The question is at which biaxial strain in the (0001) plane the strain normal to the plane of Na3LiS4 (P3m1) reaches 0.79 %, within 0.08 %. Calculations with PBEsol in VASP answer it. Calculations can be performed at -2, -1, +1 and +2 % and at no other setting.

The first setting is −1 %. It yields 0.40 %.

Status: the value is too low. Known relation: a crystal that is stretched in a plane usually gets thinner across it. Next setting: −2 %. Result: 0.82 %.

The condition is fulfilled. No further runs are needed.

Interpolation between the runs places the exact value of 0.79 % at about −1.93 %.